The strain along [100] under uniaxial stress is sought at which the transverse strain of Ti4CN (I-4m2) reaches 0.20 %, within 0.04 %. This is answered by calculations with PBEsol in VASP. No settings other than -2, -1, +1 and +2 % can be used for the runs.

A first run at +2 % gives -0.42 %.

+1 % is chosen next. The reason is that the current value is too low and a crystal that is stretched in one direction usually shrinks across it. The run at +1 % gives -0.21 %.

A straight line through the last two results points to about -1.0 %. The closest available setting, -1 %, gives 0.21 %.

The result is close enough to 0.20 %, and the search is complete.

All runs described above are listed below in the order in which they were made.

| strain (%) | transverse strain (%) |
|---|---|
| 2 | -0.42 |
| 1 | -0.21 |
| -1 | 0.21 |